**Setting the band gap of RbPbI2Br (Pmmm) by varying the pressure**

We determine the pressure at which RbPbI2Br (Pmmm) has a band gap of 1.921 eV. The tolerance is 0.050 eV. Calculations use PBEsol as implemented in FLEUR MaX-R8.1. Before computing these properties, we relaxed each structure with r2SCAN. Calculations are available only at 0, 1.5, 3 and 6 GPa.

The first run, at 0 GPa, gives 2.111 eV. At the edge of the available range, the first setting gives a value above the target. The search is thus restricted to one side. Setting 3 GPa is tried next and yields 1.645 eV. A linear estimate from the last two runs points to about 1.2 GPa. We run the closest available setting, 1.5 GPa. This yields 1.900 eV. This agrees with the target within the tolerance, and the search ends.

The full sequence of runs is summarized below.

```json
[
  {"pressure (GPa)": 0, "band gap (eV)": 2.111},
  {"pressure (GPa)": 3, "band gap (eV)": 1.645},
  {"pressure (GPa)": 1.5, "band gap (eV)": 1.900}
]
```